For 12 crystals of three elements I look for a maximum zone-centre phonon frequency without LO shift of 483.82 cm⁻¹, allowing 20.00 cm⁻¹. The maximum zone-centre phonon frequency without LO shift is calculated in MACE with MACE-MPA-0, one candidate after another. I list the mean nearest-neighbour distance of each candidate as found in earlier calculations.

| candidate | mean nearest-neighbour distance (Å) |
|---|---|
| NaGdGa6 (P4/mmm) | 2.9870 |
| Zr3GeO8 (Cmmm) | 2.0132 |
| AlSbAs2 (P-4m2) | 2.5799 |
| InAgSn2 (P-6m2) | 2.9374 |
| Ba4Te3Se (Pm-3m) | 3.4946 |
| HfTi3Si8 (Imm2) | 2.5071 |
| ZrHf3N4 (Pmmm) | 2.2532 |
| CsNaSe (half-Heusler) | 3.4523 |
| Y3InN4 (R-3m) | 2.4248 |
| YNbO4 (Pmc2_1) | 2.0697 |
| Si3Ge3P8 (Pm) | 2.2722 |
| NiPtMo2 (P2/m) | 2.6997 |

I choose candidates with the help of earlier results for crystals of three elements: in these, the mean nearest-neighbour distance and the maximum zone-centre phonon frequency without LO shift mostly move in opposite directions, so a larger mean nearest-neighbour distance points to a lower maximum zone-centre phonon frequency without LO shift.

I start with InAgSn2 and obtain 136.93 cm⁻¹. The result stays under the target, so the next candidate should have a smaller mean nearest-neighbour distance. For ZrHf3N4, with 2.2532 Å, I get 478.88 cm⁻¹. The search is complete after two runs, since this is the crystal sought.